AlH3 (R-3c): finding the pressure that gives a wanted bulk modulus

At what pressure does the bulk modulus of AlH3 (R-3c) reach 67 GPa, within 1 GPa? Calculations with PBEsol in VASP were used to find out. Bear in mind that we can only look at 0, 1.5, 3, 4.5 and 6 GPa, since those are the settings for which runs can be done here.

At 0 GPa, the starting point, the result is 38 GPa. The first run sat at one end of the available settings and its value came out too low. That leaves only the settings on one side, so the next run uses 3 GPa, which gives 53 GPa. A straight-line estimate through the last two runs lands at about 5.8 GPa. Since 6 GPa is the nearest available setting, that was run next, giving 66 GPa. The search is finished: the result lies within the tolerance, reached in three runs.